For Ga3InN4 (P3m1), I searched for the strain along [0001] under uniaxial stress that brings the band gap to 0.964 eV ± 0.010 eV. All runs used PBE+D3(BJ) in SIESTA 5.4.2. All structures used here had first been relaxed with PBEsol. Calculations can be carried out at -3, -2, -1 and 0 % and at no other setting.

Starting point: 0 %, result 0.820 eV. Because the first result was too low at the extreme setting, only one side of the range is left to search. I took -2 % next and obtained 0.967 eV. The result lies within the tolerance of the target, so no further runs are needed. I estimate by interpolation that exactly 0.964 eV is reached at about -1.96 %.